# The strain normal to the plane of AlCo (CsCl type) as a function of biaxial strain in the (001) plane

Using PBE in VASP 6.6.1, I searched for the biaxial strain in the (001) plane that brings the strain normal to the plane of AlCo (CsCl type) to 0.41 %, within 0.09 %. The settings are limited to -1, -0.5, +0.5 and +1 %, so any run has to use one of them.

My first run was at +1 %. It gave -0.77 %. The current value is too low. A crystal that is stretched in a plane usually gets thinner across it, so I chose +0.5 % as the next setting. It gave -0.40 %. A linear estimate from the last two runs points to about -0.59 %. I used -0.5 %, the closest available setting, and it gave 0.45 %. Since this lies within the tolerance, no further runs were needed. The search took three runs in total.